The target is a maximum atomic spin moment of 0.412 μB, with a tolerance of 0.100 μB, among 9 films with (0001) faces. Each candidate is calculated in turn with LDA in VASP 6.6.1. The geometries come from an earlier relaxation with PBE. For each candidate, the density of states near the Fermi level is already known from earlier calculations:

| candidate | crystal structure | film | DOS within 0.2 eV of the Fermi level (states/eV per atom) |
|---|---|---|---|
| MnFe3Co(0001) | – | 8 Å, Mn at the surface | 1.395 |
| Fe3CoPd(0001) | – | 8 Å, Pd at the surface | 1.133 |
| VSi2(0001) | P6_422 | 6.4 Å | 1.084 |
| Zr2Ti9Sn(0001) | – | 7 Å, Zr at the surface | 2.075 |
| Fe3Co2(0001) | – | 8 Å, Co at the surface | 1.025 |
| Mg2MnAu(0001) | – | 8 Å, Mn at the surface | 0.528 |
| Ti9SnPb2(0001) | – | 7 Å, Pb at the surface | 1.829 |
| Ti9In2Sn(0001) | – | 7 Å, In at the surface | 1.615 |
| Fe3CoNi(0001) | – | 8 Å, Ni at the surface | 0.989 |

The choice of candidates follows a pattern seen in earlier results for films with (0001) faces: a higher density of states near the Fermi level mostly comes with a smaller maximum atomic spin moment.

The search begins with Mg2MnAu(0001), which gives 3.905 μB. Since the value is above the target, a candidate with a higher density of states near the Fermi level is chosen: Ti9In2Sn(0001), at 1.615 states/eV per atom. Its result is 0.579 μB. A linear estimate from the last two results gives a density of states near the Fermi level of about 1.670 states/eV per atom. With 1.829 states/eV per atom, Ti9SnPb2(0001) is the closest of the remaining crystals, and it yields 0.324 μB. That makes it the crystal sought, and the search stops after three runs.